For IrRu6 (P-3m1), the question is which pressure brings the mean nearest-neighbour distance to 2.6584 Å, within 0.0008 Å. This is answered by calculations with PW91 in SIESTA. Runs are limited to 0, 1.5, 3 and 6 GPa, and no intermediate settings are available.

Starting at 0 GPa, we obtain 2.6658 Å.

So far the value is too high. It is known that pressure usually brings the atoms closer together. The search therefore moves to 1.5 GPa, which gives 2.6620 Å.

A straight line through the last two runs reaches the target at about 2.9 GPa. The nearest available setting is 3 GPa, which gives 2.6581 Å.

With this, the target of 2.6584 Å is met within the tolerance, and the search stops here.